### Which pressure gives Ge2Sn2TeSe3 (P4/mmm) the right density

The question here is at which pressure the density of Ge2Sn2TeSe3 (P4/mmm) reaches 6.240 g/cm³, within 0.010 g/cm³. We'll answer it with PBEsol calculations in VASP. The runs are limited to 0, 0.5, 1 and 2 GPa, with nothing in between.

Our first run is at 0 GPa, and it comes out at 6.141 g/cm³. The value so far is too low, and we know that pressure raises the density. That points us to 0.5 GPa, which gives 6.195 g/cm³.

A linear estimate based on the last two runs says about 0.92 GPa. The nearest setting we have is 1 GPa, giving 6.246 g/cm³. So we're within the tolerance, and that ends the search.